# Adjusting pressure to set the volume per atom of ZrHfTi2O8 (Pmm2)

The question is at which pressure the volume per atom of ZrHfTi2O8 (Pmm2) equals 10.62 Å³, to within 0.02 Å³. It is answered by MACE-MPA-0+D3(BJ) calculations carried out in MACE. Runs are available only at the following settings: 0, 2.5, 5 and 7.5 GPa.

At 2.5 GPa, the calculated value is 10.44 Å³.

The current result is too low. It is known that pressure lowers the volume per atom. Accordingly, 0 GPa is chosen next. Result: 10.63 Å³.

This value lies within the tolerance around the target of 10.62 Å³, so the search stops here.

Interpolation between the runs gives exactly 10.62 Å³ at about 0.13 GPa.